Which of 10 crystals of space group P-62c has a formation energy of -0.68 eV/atom, within 0.10 eV/atom? To answer this, the formation energy was calculated for one candidate at a time with PBE+U in VASP 6.6.1. Already available for all candidates is the mean atomic mass, as listed here.

| candidate | mean atomic mass (u) |
|---|---|
| Sr3CaV2O9 | 36.59 |
| CsK2Cr2F9 | 34.72 |
| Gd3Si3Ge2 | 87.66 |
| K3V2F9 | 27.87 |
| K3Fe2F9 | 28.57 |
| BaBe2FeO4 | 34.40 |
| CsK2Mn2F9 | 35.14 |
| Eu3Si3Ge2 | 85.67 |
| Sr3V2PbO9 | 47.73 |
| Gd3Ge4Sn | 110.12 |

In earlier results for crystals of space group P-62c, a higher mean atomic mass usually came with a higher formation energy. Candidates were selected with this in mind.

First in line is Sr3V2PbO9, yielding -2.69 eV/atom. Below target. Next is Gd3Ge4Sn, chosen for its higher mean atomic mass (110.12 u), with the result -0.65 eV/atom. This crystal is therefore the one sought, and the search ends here.